The task is to find, among 11 crystals that contain germanium, a crystal whose effective hole mass is 4.059 mₑ within 0.200 mₑ. Each candidate is calculated in turn with PBEsol, using VASP. From earlier calculations, the band gap of each candidate is already known, as listed below.

| candidate | band gap (eV) |
|---|---|
| ZnGeN2 (R-3m) | 0.7 |
| Si3GeO8 (R-3) | 2.9 |
| Sr6GeO8 (Fm-3m) | 1.7 |
| SiGe2PbO8 (P3m1) | 1.2 |
| Mg2GeSn2O8 (C2/m) | 1.7 |
| Ge3SnO8 (Cmmm) | 1.1 |
| Ag2GeO2 (C2/c) | 1.2 |
| GeCO4 (P2_1) | 3.5 |
| SiGe (C2/m) | 0.4 |
| Ti2SiGeO8 (C2/m) | 1.1 |
| GeSnS2 (Pm) | 0.4 |

Among crystals that contain germanium, a larger band gap has mostly gone with a larger effective hole mass in earlier results, and this guides which candidate to try.

Take Ge3SnO8 first. Its calculated effective hole mass is 1.336 mₑ. That is too low, so we turn to a crystal with a larger band gap: Si3GeO8, whose band gap is 2.9 eV. It gives 1.476 mₑ. The target has not been reached, and so the next choice is GeCO4, with a larger band gap (3.5 eV). This gives 4.118 mₑ. The search is complete: GeCO4 gives 4.118 mₑ, found after three runs.